### Searching among crystals of three elements for a wanted elastic constant C33

We search 12 crystals of three elements for an elastic constant C33 of 277 GPa, within 10 GPa, running PBEsol in VASP for one candidate at a time. For each candidate, the volume per atom from earlier calculations is listed here.

```
candidate          volume per atom (Å³)
Mg3BN3 (P4/mmm)                   10.64
AlCuAg2 (I-4m2)                   14.81
InAuSb2 (P-4m2)                   31.47
InSbTe2 (R-3m)                    30.80
Al2InAs3 (P3m1)                   24.60
CsGeCl3 (R3m)                     29.50
Hf4CN2 (I4/mmm)                   13.25
TaSiC2 (P-4m2)                    12.25
Ag2AuSn (P-3m1)                   18.76
CoCuO2 (R-3m)                      9.66
SrInSn (P6_3/mmc)                 30.37
Hf2Al3Pd (R-3m)                   16.66
```

Among crystals of three elements, a larger volume per atom has mostly gone with a lower elastic constant C33 in earlier results, and this guides which candidate we try.

For InAuSb2, the first crystal calculated, the elastic constant C33 is 56 GPa.

Because the result is too low, Hf2Al3Pd is calculated next. Its volume per atom of 16.66 Å³ is smaller, and it yields 274 GPa.

This is the crystal we were looking for, so the search ends here.